We look for a crystal among 12 crystals of space group P3m1 with a minimum optical phonon frequency of 25 cm⁻¹. A result within 3 cm⁻¹ counts. Each candidate is calculated on its own with PET-OMat-S in UPET.

The table below lists the bulk modulus of each candidate. These values come from earlier calculations.

```
candidate     bulk modulus (GPa)
CdGeN2                    113.26
HfNbWC3                   286.06
MgCu3O4                   130.67
TaCrMo4N6                 316.50
Al2NiRh                   141.00
TiMoGe                    120.52
Li3Cu5                     70.68
SiGe3Sn2                   50.65
AlGa3SbAs3                 53.32
Ga3In3Sb2As4               46.66
Ti4WCN4                   266.01
VCoRuSi6                  142.61
```

For crystals of space group P3m1, earlier results show that the bulk modulus and the minimum optical phonon frequency mostly rise together. So a higher bulk modulus points to a higher minimum optical phonon frequency. I chose candidates with this in mind.

The first candidate is TaCrMo4N6. Its minimum optical phonon frequency comes out as 84 cm⁻¹. That value is too high. We move to a lower bulk modulus and take VCoRuSi6, whose bulk modulus is 142.61 GPa. The result is 110 cm⁻¹. For VCoRuSi6, the result went the wrong way. The rule of thumb does not hold here. The bulk modulus alone does not decide the result. The search goes on. Since the result is too high, we look for a lower bulk modulus. SiGe3Sn2 has 50.65 GPa. Its result is 39 cm⁻¹. Since the result is too high, we look for a lower bulk modulus. Ga3In3Sb2As4 has 46.66 GPa. Its result is 26 cm⁻¹. This result is within the tolerance, so the search is over. This is the crystal we wanted.